For AlInSbAs (P3m1), I searched for the thickness of a film with (11-20) faces that gives an ionisation energy of 4.791 eV within 0.010 eV, using calculations with PBE in VASP. Runs were possible only at 6.6, 10.9, 15.3 and 19.7 Å, so I had to choose from these values.

The first calculation was at 6.6 Å, and the result was 5.082 eV. The starting setting was already at the limit of the range, and the value was too high, so only one direction was left to search. The run with 15.3 Å gave 4.843 eV. The value was getting closer but had not reached the target yet. I therefore tried 19.7 Å, a bit further on, which gave 4.785 eV. Since this lies within the tolerance, I took it as the final result and stopped.